This search concerns 10 crystals of space group I-4m2 that contain phosphorus, of which one with a minimum direct gap within 0.060 eV of 1.340 eV is to be found. Each candidate is evaluated separately in SIESTA with LDA. The following values of volume per atom were taken from earlier calculations on the candidates.

| candidate | volume per atom (Å³) |
|---|---|
| Ga3As2P | 21.521 |
| Al3AsP2 | 21.030 |
| Ga2In3P5 | 22.952 |
| AlIn2P3 | 23.357 |
| AlB2PN2 | 9.123 |
| AlIn2Sb2P | 29.120 |
| In3AsP2 | 26.006 |
| Ga3AsP2 | 20.770 |
| Al3As2P | 21.718 |
| AlIn2SbP2 | 25.911 |

Earlier results for crystals of space group I-4m2 that contain phosphorus show that those with a larger volume per atom mostly have a smaller minimum direct gap. This is used to guide the choice of candidates. A first calculation for Ga2In3P5 gave a minimum direct gap of 0.969 eV. As the last result is too low, Ga3AsP2, with a smaller volume per atom (20.770 Å³), was calculated next and gave 1.351 eV. This crystal reproduces 1.340 eV within the tolerance and is therefore the one that was looked for.